For Ga3In3SbAs5 (Pm) we ask which share of As replaced by P gives a Young's modulus of 72.83 GPa within 0.60 GPa. The answer comes from a series of PET-OMat-S calculations carried out in UPET. We can only run the calculation at the following settings: 20, 60, 80 and 100 %.

We begin with 100 %, which gives 84.43 GPa. With the first run at one end of the range giving too high a value, the search can only continue toward the other end. The next step is 60 %, which yields 79.71 GPa.

A linear estimate from the last two runs puts the target near 2 %. We run at 20 %, the closest available setting, and get 73.04 GPa. Since this lies within the tolerance, we stop here.